This search uses PBE in VASP to find the share of Se replaced by S at which ZnCd3Se4 (Pmm2) reaches a formation energy of -0.640 eV/atom within 0.001 eV/atom. Keep in mind that the search is limited to the settings 0, 25, 50, 75 and 100 %, because runs can only be carried out at these.

The first run, at 50 %, gives -0.642 eV/atom.

This is too low, and a single run does not tell us which way to go. So we make a second run, at 0 %, which gives -0.635 eV/atom.

Drawing a straight line through the last two results, we expect the target near 36 %. We take the closest setting we can, 25 %, and get -0.640 eV/atom.

This meets the target within the tolerance, and the search stops here. All together, three runs were made.